For Ti3IrSi4 (Pm), we look for the biaxial strain in the (001) plane that gives an in-plane stress of -3.89 GPa, to within 0.40 GPa. Each run is a PBEsol calculation in VASP 6.6.1. Only the settings -1.6, -0.8, +0.8 and +1.6 % are open to calculation, and no values in between can be tried.

The first run, at -0.8 %, gives -1.99 GPa. So far the value is too high. Physics gives a clear hint here: more stretching needs more tensile stress. Following that hint, we move to -1.6 % and obtain -3.97 GPa. This is within the tolerance, and the search ends here after two runs.